The question here is at which pressure the mean nearest-neighbour distance of ScPdSb (half-Heusler) reaches 2.713 Å, to within 0.002 Å. We answer it with PET-OMAD-S calculations in UPET. Any answer must be taken from the settings that can actually be run, which are 0, 1.5, 3 and 6 GPa.

We start at 3 GPa, which gives 2.700 Å. The current value is too low. It is known that pressure usually brings the atoms closer together, so 1.5 GPa is the sensible next step. The run at 1.5 GPa gives 2.712 Å. This meets the target of 2.713 Å within the tolerance, so no further runs are needed.